Out of 11 crystals of space group P6_3/m, I looked for one with an elastic constant C44 of 16 GPa, within 2 GPa. Each candidate was calculated in turn using PET-MAD-S 1.6 in UPET.

The table below lists the formation energy of each candidate, taken from earlier calculations.

| candidate | formation energy (eV/atom) |
|---|---|
| Sn3N4 | 0.20 |
| Ti4Al3 | -0.34 |
| Ge3Sb4 | 0.31 |
| Si3As3N | -0.06 |
| Si3N4 | -1.30 |
| Hf3Ru2 | -0.26 |
| BaMo3Te3 | -0.74 |
| Sc3Ru2 | -0.30 |
| Ti3S4 | -1.70 |
| Ge3N4 | -0.19 |
| Sn3P4 | 0.23 |

Previous results indicate that, for crystals of space group P6_3/m, those with a higher formation energy tend to have a lower elastic constant C44. I used this to select the candidates.

The search started with Ge3N4, giving an elastic constant C44 of 72 GPa. Since the result is too high, I moved to Ge3Sb4, whose formation energy is higher at 0.31 eV/atom, and this gives 9 GPa. A linear estimate based on the last two results suggests a formation energy of about 0.25 eV/atom. Of the remaining crystals, Sn3P4 (0.23 eV/atom) lies nearest to this, and its result is 16 GPa. Since this is within the tolerance, the search ended here with the crystal that was being looked for, having needed three runs.